# Matching a target density within a set of crystals of two elements

Search among 11 crystals of two elements for a density of 4.91 g/cm³, within 0.50 g/cm³. Method: PBEsol+D3 in Quantum ESPRESSO, one candidate per run.

Candidates, with mean atomic mass as already known:

```
candidate,mean atomic mass (u)
NiPt (P4/mmm),126.9
BN (zinc blende),12.4
TlBr (CsCl type),142.1
CuPt (R-3m),129.3
MoS2 (R3m),53.4
PtTe (R-3m),161.3
HfC (rock salt),95.3
TiPd (P4/mmm),77.1
PtSe2 (CdI2 type),117.7
TiAs (NiAs type),61.4
SiTe2 (CdI2 type),94.4
```

Among crystals of two elements, a higher mean atomic mass mostly goes with a higher density, according to earlier results. The search uses this.

SiTe2 is calculated first: 5.99 g/cm³. Too high. Next is TiAs, with the lower mean atomic mass of 61.4 u, giving 6.08 g/cm³. Against the rule of thumb, TiAs lies further from the target. So mean atomic mass does not decide alone. The search goes on. A candidate with a lower mean atomic mass should bring the value down. The next one is MoS2, whose mean atomic mass is 53.4 u, and it gives 5.25 g/cm³. With a target of 4.91 g/cm³, this crystal meets the criterion, and no further crystals are needed.